Target: a uniaxial stress of 0.3 GPa for Mg2Cd2Te3Se (Cm), with a tolerance of 0.1 GPa. We vary the strain along [001] under uniaxial stress and calculate each case with PBEsol in GPAW. The available runs are at -1.6, -0.8, +0.8 and +1.6 % only.

The first run, at -0.8 %, gives -0.3 GPa. So far the result is too low. The physics helps here: more stretching needs more tensile stress. Following that, we run +1.6 % and obtain 0.6 GPa. From the last two runs, a straight line gives about +0.80 %. Closest available is +0.8 %, which gives 0.3 GPa. This is close enough to 0.3 GPa, within the tolerance. The search ends after three runs.